Finding a crystal with a wanted shear modulus among crystals that contain bismuth

Using PET-OMat-S in UPET 0.3.1, we will calculate the shear modulus of 11 crystals that contain bismuth one by one until we find one at 45.42 GPa, allowing a deviation of 2.00 GPa. From earlier calculations we already know the volume per atom of each candidate. The table lists them.

```
candidate            volume per atom (Å³)
CoBi (NiAs type)                    18.98
Mn2AlBi (Pmn2_1)                    17.43
Pt2Bi3P (P2_1)                      23.80
VSi2BiO8 (I-4m2)                    11.37
V3Al3Bi2Sb (C2)                     18.06
Nb2BiAsS4 (P-3m1)                   20.88
Fe12SnPbBi2 (P-6m2)                 15.09
Ni3Bi3S8 (R-3m)                     21.15
Al2RuBiO6 (R3)                      10.77
KMgBi (P4/nmm)                      34.77
In3Bi2P (P3m1)                      35.43
```

For crystals that contain bismuth, earlier results show a common pattern: when the volume per atom is larger, the shear modulus is mostly lower. Let's use that to pick candidates.

1. Starting with V3Al3Bi2Sb, the calculation yields 64.09 GPa.
2. The value lies above the target. A crystal with a larger volume per atom is therefore next: Pt2Bi3P, whose volume per atom is 23.80 Å³. It gives 25.40 GPa.
3. A straight line through the last two results puts the target at a volume per atom of about 20.83 Å³. Among the crystals left, Nb2BiAsS4 comes nearest (20.88 Å³), and it gives 29.78 GPa.
4. That falls short, so the next candidate is CoBi, with a smaller volume per atom of 18.98 Å³. Its result is 44.89 GPa.

This crystal matches the target, which ends the search after four runs.